Selecting, from crystals of space group C2/m, a crystal of given minimum direct gap

Among 14 crystals of space group C2/m, one with a minimum direct gap of 3.165 eV within 0.100 eV is sought. Candidates are calculated one after the other with HSE06@PBE using GPAW 26.7.0. Prior to these calculations, the crystal structures were relaxed with PBEsol.

The table below gives the mean atomic mass of the candidates, known before the search begins.

```
candidate	mean atomic mass (u)
Al3InN4	31.47
Ba3Nb4Pb3S16	73.78
SiGe3Sn2N8	42.53
Mg2P2O7	20.23
Zr2HfSiO8	43.08
Ge3Sn2Te5	109.33
Pb7Bi4Se13	138.04
Sr2SiCN4	33.92
Pb7Te6Se	163.93
Zn2Sn3O8	47.30
Ga4GeO8	36.89
Ba2LaAg5Te6	122.75
AgPS3	47.00
CaH2CS3Cl	23.22
```

For crystals of space group C2/m, previous results suggest that the mean atomic mass and the minimum direct gap tend to move in opposite directions: those with a higher mean atomic mass mostly have a smaller minimum direct gap. This serves as a guide in the present search.

The calculation for Ga4GeO8, taken first, gives 4.098 eV.

Since the result exceeds the target, the next candidate is chosen with a higher mean atomic mass. This is Ba3Nb4Pb3S16, with a mean atomic mass of 73.78 u, and its calculation yields 2.631 eV.

A linear estimate from the last two results puts the target near a mean atomic mass of 60.35 u. The closest remaining candidate is Zn2Sn3O8 (47.30 u), which yields 3.204 eV.

The result matches the target of 3.165 eV within the tolerance, so this crystal is identified as the one sought.